Question: at which biaxial strain in the (0001) plane does the Fermi velocity of PtSe2 (CdI2 type) reach 4.640 ×10⁵ m/s, within 0.020 ×10⁵ m/s? Calculations with PBE+D3(BJ) in VASP are used to find out. Runs can be done only at -3, -2, -1 and 0 %.

Starting at -2 %, the calculation gives 4.489 ×10⁵ m/s. The value is below the target. To learn the direction, 0 % is tried next and gives 4.747 ×10⁵ m/s. A straight line through the last two runs reaches the target at about -0.8 %. The nearest available setting is -1 %, which gives 4.632 ×10⁵ m/s. That is within the tolerance of the target, so the search stops here.